It is to be determined at which biaxial strain in the (110) plane the density of TaIrGe (half-Heusler) is 14.144 g/cm³, with a tolerance of 0.030 g/cm³. r2SCAN calculations in the unnamed plane-wave code are used for this. Only the settings -2, -1, 0, +1 and +2 % are available for the runs.

A first run was made at 0 %, giving 13.821 g/cm³. The value obtained so far is too low. Since stretching a crystal usually lowers its density, the next run is made with -1 %, which gives 13.978 g/cm³. The linear estimate based on the last two runs is about -2.1 %. Since -2 % is the nearest available setting, it was chosen, giving 14.142 g/cm³. The result lies within the tolerance of the target, and no further runs are made. In total, three runs were required.